### Which crystal to pick among crystals that contain aluminium for a target band gap

This entry follows a search among 10 crystals that contain aluminium for a band gap of 2.215 eV, to within 0.200 eV. Each candidate was calculated in turn with G0W0@PBEsol in VASP. The crystal structures were relaxed beforehand with PBE, a different method from the one used for the values here. The candidates are listed below together with their mean atomic mass, which was already available.

| candidate | mean atomic mass (u) |
|---|---|
| Al3BN4 (P3m1) | 18 |
| AlAgO2 (R-3m) | 42 |
| Sc2AlN3 (P-3m1) | 26 |
| Al2BN3 (Cmc2_1) | 18 |
| GaAlAs2 (P3m1) | 62 |
| AlGaInP3 (P3m1) | 51 |
| Al2GaInP4 (P-4m2) | 45 |
| Al2InSb3 (Imm2) | 89 |
| NbAlO4 (P-4m2) | 31 |
| Al3BN4 (Pmm2) | 18 |

The choice is guided by earlier results for crystals that contain aluminium. In these, crystals with a higher mean atomic mass mostly have a smaller band gap.

First in line is Al2BN3. Its band gap is 6.194 eV.

Above the target, so the search turns to a higher mean atomic mass. For GaAlAs2, with a mean atomic mass of 62 u, the result is 1.263 eV.

Drawing a straight line through the two most recent results gives a mean atomic mass of roughly 54 u. Among those left, AlGaInP3 (51 u) is nearest, and its result is 1.661 eV.

A straight line through the last two results puts the target at a mean atomic mass of about 36 u. Of the crystals left, NbAlO4 comes nearest (31 u), and it gives 3.575 eV.

The last two results, joined by a straight line, suggest a mean atomic mass of about 45 u. The nearest candidate still available is Al2GaInP4 at 45 u. It gives 2.207 eV.

The search is finished: this is the crystal that was sought, found after five runs.